The task is to find a maximum atomic spin moment of 3.00 μB, within 0.01 μB, among 10 sheets that contain chromium. Candidates are calculated one at a time using r2SCAN in VASP. Earlier calculations give the mean nearest-neighbour distance of each candidate:

| candidate | mean nearest-neighbour distance (Å) |
|---|---|
| CrClO | 2.0961 |
| CrTe2 | 2.7150 |
| CrBr3 | 2.5097 |
| CrSBr | 2.4312 |
| CrI3 | 2.7383 |
| CrGaBr6 | 2.5145 |
| CrAsS4 | 2.2131 |
| Cr2AsPS8 | 2.1550 |
| Cr2Br3Cl3 | 2.4138 |
| CrCl3 | 2.3492 |

Among sheets that contain chromium, a larger mean nearest-neighbour distance has mostly gone with a larger maximum atomic spin moment in earlier results, and the search uses this as a guide. We begin with CrTe2, which gives 3.10 μB. Since the value is above the target, we turn to CrSBr, with a smaller mean nearest-neighbour distance of 2.4312 Å. It returns 3.06 μB. Too high. The next choice is CrAsS4, whose mean nearest-neighbour distance of 2.2131 Å is smaller, and its result is 2.98 μB. Since the value is below the target, we turn to CrCl3, with a larger mean nearest-neighbour distance of 2.3492 Å. It returns 2.91 μB. Against the rule of thumb, CrCl3 took the value further from the target. The mean nearest-neighbour distance alone does not decide the outcome, and we go on. To raise the value, the next candidate has a larger mean nearest-neighbour distance. This is Cr2Br3Cl3 at 2.4138 Å, giving 3.01 μB. The result is close enough to 3.00 μB, and this crystal completes the search.